## Searching crystals of space group I-4m2 for a wanted mean nearest-neighbour distance

Among 12 crystals of space group I-4m2, we looked for one with a mean nearest-neighbour distance of 2.03 Å, within 0.03 Å. The mean nearest-neighbour distance was calculated with PBE in GPAW 26.7.0, candidate by candidate. For each candidate, the mean atomic mass was known in advance. The table gives it.

```
candidate    mean atomic mass (u)
NbMoO4                      42.14
HfCoPtSi2                   97.73
GeP2Se4                     64.35
CaZrAu2Se4                 105.14
GeBiSbTe4                  130.54
In3Sb2As                   110.48
AlGa2N3                     34.74
SnSb2Te2S2                  97.36
Ti3Pt3SiGe2                100.24
Al2GaSb2As                  73.69
Al2InAs3                    65.59
Ga2InN3                     49.38
```

We relied on a trend seen in crystals of space group I-4m2. Where the mean atomic mass was higher, the mean nearest-neighbour distance was mostly larger too. The next candidate was picked on that basis. A first calculation on CaZrAu2Se4 gave a mean nearest-neighbour distance of 2.74 Å. The result was above the target. We chose NbMoO4, whose mean atomic mass was lower at 42.14 u. It gave 2.03 Å. This crystal met the target of 2.03 Å. The search ended.